Using GPAW with PBE, we calculate the Fermi velocity of 11 crystals of space group P3m1 one at a time until one comes within 0.08 ×10⁵ m/s of 2.61 ×10⁵ m/s. Before these calculations, all structures were relaxed with PBEsol. The candidates and their known mean atomic mass are as follows.

| candidate | mean atomic mass (u) |
|---|---|
| Mn2PCl | 44.1 |
| CuBiS2 | 84.2 |
| Co2RhIr | 103.2 |
| NbWMo | 124.2 |
| MnCrTeS | 66.6 |
| CoNiRu | 72.9 |
| WMoN2 | 77.0 |
| TaNbC | 95.3 |
| Ni2NCl | 41.7 |
| GaInAsN | 68.4 |
| TiTaC | 80.3 |

Among crystals of space group P3m1, earlier results indicate that the mean atomic mass and the Fermi velocity tend to rise together. This is used to guide the choice.

The search opens with WMoN2, and its Fermi velocity is 3.68 ×10⁵ m/s.

Too high, so a lower mean atomic mass is called for. The next choice is MnCrTeS, at 66.6 u, and it yields 2.65 ×10⁵ m/s.

This is the crystal we were looking for, so the search stops here.